This search looks for the biaxial strain in the (10-10) plane that gives AlH3 (R-3c) a mean nearest-neighbour distance of 1.7214 Å, allowing 0.0006 Å. All runs are done in UPET 0.3.1 with PET-OMAD-S. The available settings are restricted to -2.25, -1.5, -0.75 and 0 %.

Run 1 is made at 0 %. Result: 1.7252 Å. -1.5 % is chosen next because the value so far is too high and stretching a crystal usually moves its atoms apart. It gives 1.7178 Å.

Fitting a straight line to the last two results puts the target near -0.77 %. The run is made at -0.75 %, the nearest available setting, and gives 1.7216 Å. With this result inside the tolerance of the target, the search is complete.